The maximum atomic spin moment of MnFeNi9Pt (Amm2) is calculated at several values of biaxial strain in the (001) plane with PBEsol in VASP, until it reaches 3.135 μB to within 0.009 μB. Runs can be carried out at -1.2, 0, +1.2 and +2.4 %, and nowhere in between.

The search begins at +1.2 %, which gives 3.258 μB.
This lies above the target. To establish the direction, a second run is carried out at +2.4 %, which gives 3.310 μB.
The last two runs, joined by a straight line, reach the target at approximately -1.6 %. The next run is therefore at -1.2 %, which gives 3.133 μB.
The result is within the tolerance, and no further runs are needed.

Below is the full set of runs, listed in the order performed.

| strain (%) | max. spin moment of an atom (μB) |
|---|---|
| 1.2 | 3.258 |
| 2.4 | 3.310 |
| -1.2 | 3.133 |